To determine the pressure at which CaO (rock salt) attains a longitudinal speed of sound of 8.64 km/s, within 0.05 km/s, a series of PBEsol calculations was carried out in Quantum ESPRESSO. Calculations are available only at 0, 4, 8, 12 and 16 GPa, so the search is confined to these settings.

The value obtained at 12 GPa, the starting point, is 8.87 km/s.

Since the value exceeds the target and one run gives no indication of direction, the next calculation is placed at 4 GPa, yielding 8.36 km/s.

According to a linear estimate from the last two runs, the target lies near 8.4 GPa. At 8 GPa, the nearest setting available, the calculation yields 8.63 km/s.

This is close enough to the target of 8.64 km/s, and the search ended after three runs.